Target: density of GaInAs2 (R3m) equal to 5.32 g/cm³ within 0.01 g/cm³, varying biaxial strain in the (0001) plane. Method PBEsol, code GPAW 26.7.0. Only 0, +0.8, +1.6 and +2.4 % can be run, and nothing in between.

At 0 % the result is 5.44 g/cm³.

The last value is too high, and stretching a crystal usually lowers its density. The next setting is therefore +0.8 %, with a result of 5.38 g/cm³.

From a linear estimate the target lies at about +1.60 %, so next is +1.6 %, the closest available. It gives 5.32 g/cm³.

That is close enough to 5.32 g/cm³ to be within the tolerance, so no further runs are needed.